The task is to find the number of layers at which WTe2 (R3m) has a minimum direct gap of 0.894 eV, to within 0.009 eV. The calculations use rVV10 in VASP 6.6.1. Only the following settings are available for runs: 1, 2, 3 and 4 layers.

The run at 4 layers comes first and gives 0.832 eV. An initial calculation at the limit of the range gave a value below the target. Only settings in one direction are therefore left, and 2 layers follows with 0.948 eV.

We now know the target lies between 2 layers and 4 layers. So we choose 3 layers and obtain 0.889 eV. We have reached the target of 0.894 eV within the tolerance, which ends the search.

The following table gathers each run mentioned above, arranged in the order in which it was made.

| layers | minimum direct gap (eV) |
|---|---|
| 4 | 0.832 |
| 2 | 0.948 |
| 3 | 0.889 |